Which of 10 crystals of three elements has a Young's modulus of 54 GPa, within 7 GPa? To find out, the Young's modulus was calculated for one candidate after another with SevenNet-l3i5 in SevenNet 0.13.0.

Earlier calculations give the volume per atom for every candidate, as shown in the following table.

| candidate | structure | volume per atom (Å³) |
|---|---|---|
| K2WCl6 | Fm-3m | 28.363 |
| Be3CdTe4 | P-43m | 26.227 |
| WMoN2 | Pmma | 10.226 |
| GaNi5As | P4/mmm | 12.337 |
| NbVW2 | P2/m | 15.936 |
| Cu3Ag3Sn2 | Pmm2 | 17.090 |
| ZrTiSi2 | Pmc2_1 | 16.554 |
| Al2NiRu | P4/mmm | 13.065 |
| RbPbI3 | cubic perovskite | 51.410 |
| GaInS2 | P4/mmm | 20.760 |

Among crystals of three elements, previous results show that the Young's modulus is mostly lower where the volume per atom is larger, so the choice was guided by the volume per atom.

The first candidate is RbPbI3, and its Young's modulus comes out as 18 GPa.

Since the result is too low, I moved to K2WCl6, whose volume per atom is smaller at 28.363 Å³, and this gives 10 GPa.

The result for K2WCl6 moved away from the target, against the rule of thumb, so the volume per atom is clearly not all that matters. The search continues below. Since the result is too low, I moved to GaInS2, whose volume per atom is smaller at 20.760 Å³, and this gives 59 GPa.

This lies close enough to the target of 54 GPa, so the search ended with this crystal after three runs.